Task: find the thickness of a film with (001) faces at which the density of states near the Fermi level of Hf2TiN3 (Immm) reaches 0.541 states/eV per atom, within 0.004 states/eV per atom. Calculations with PBE in CP2K 2026.2 answer this. The available settings are limited to 4.7, 9.4, 14.2 and 18.9 Å. No other values can be run.

At 18.9 Å, the result is 0.502 states/eV per atom. The opening run at the end of the available range fell short of the target. With one side excluded, 14.2 Å is tried next. It gives 0.531 states/eV per atom.

The trend is correct but the target is not reached. At 9.4 Å: 0.541 states/eV per atom. The target is met within the tolerance, which ends the search.